A crystal with a minimum direct gap of 1.061 eV, within a tolerance of 0.060 eV, is sought among 11 sheets that contain sulfur. Calculations are performed one crystal at a time, with PBE+D3 in CP2K 2026.2.

The mean nearest-neighbour distance of each candidate is known from earlier calculations and is listed below.

```
candidate            form  mean nearest-neighbour distance (Å)
Al2SeS       single layer                                 2.39
Ga2SeS       single layer                                 2.42
SnSeS            4 layers                                 2.67
Bi3SbTe4SeS  single layer                                 2.98
BiSbS3       single layer                                 2.73
GaInSeS      single layer                                 2.52
Sn2Se3S      single layer                                 2.69
SnS2         single layer                                 2.61
Sb4Te3Se2S       2 layers                                 2.92
Bi2S3            2 layers                                 2.81
Bi2TeSeS     single layer                                 2.92
```

Earlier results for sheets that contain sulfur show that those with a larger mean nearest-neighbour distance mostly have a smaller minimum direct gap. This is used to guide the choice of candidates.

1. Al2SeS was calculated first and yielded 2.684 eV.
2. As the last result is too high, Sb4Te3Se2S, with a larger mean nearest-neighbour distance (2.92 Å), was calculated next and gave 0.444 eV.
3. Being below the target, the result points to a smaller mean nearest-neighbour distance. For BiSbS3 (mean nearest-neighbour distance 2.73 Å), the calculation gave 1.039 eV.

With this result inside the tolerance, the search among the crystals was concluded after three runs.